## Matching a wanted maximum zone-centre phonon frequency without LO shift among crystals of three elements

The task: find, among 13 crystals of three elements, a crystal whose maximum zone-centre phonon frequency without LO shift comes within 20.0 cm⁻¹ of 484.1 cm⁻¹. MACE computes one candidate after the other with MACE-MPA-0. Earlier work has calculated the volume per atom for all candidates. The table lists them.

| candidate | structure | volume per atom (Å³) |
|---|---|---|
| WGeC2 | P-4m2 | 12.418 |
| TaBiS4 | Cmmm | 24.728 |
| Hf4PtSi3 | Pm | 17.640 |
| Zn3PbS4 | P3m1 | 23.248 |
| BaZrO3 | cubic perovskite | 15.423 |
| Nb2CrN3 | I4/mmm | 10.469 |
| Ge2SeS | R-3m | 21.442 |
| Sr2CaTe3 | P-3m1 | 36.185 |
| Ge5SnN8 | R-3m | 10.827 |
| ZnNiPd2 | P4/mmm | 13.880 |
| NbSi4C5 | R3m | 11.375 |
| SrGe6N8 | Imm2 | 14.126 |
| Sc2AlN3 | P-3m1 | 10.506 |

The search draws on a trend in earlier results for crystals of three elements. Those with a larger volume per atom mostly show a lower maximum zone-centre phonon frequency without LO shift.

For NbSi4C5, the first candidate, the calculation returns 827.9 cm⁻¹. Since the value lies above the target, we choose Zn3PbS4 for its larger volume per atom, 23.248 Å³. Its result is 312.1 cm⁻¹. The last two results, joined by a straight line, suggest a volume per atom of about 19.289 Å³. Among those left, Hf4PtSi3 (17.640 Å³) fits best. Its result is 344.9 cm⁻¹. Too low. We turn to WGeC2, whose volume per atom is smaller at 12.418 Å³, and obtain 577.5 cm⁻¹. On a straight line, the target sits at a volume per atom around 14.515 Å³. We pick SrGe6N8, whose volume per atom of 14.126 Å³ comes closest, and obtain 770.7 cm⁻¹. Against expectation, SrGe6N8 takes the result further from the target. The volume per atom clearly does not settle everything, and the search goes on. To bring the value down, we try BaZrO3, with a volume per atom of 15.423 Å³, which is larger. It returns 477.4 cm⁻¹. With that, the search finds its crystal and ends.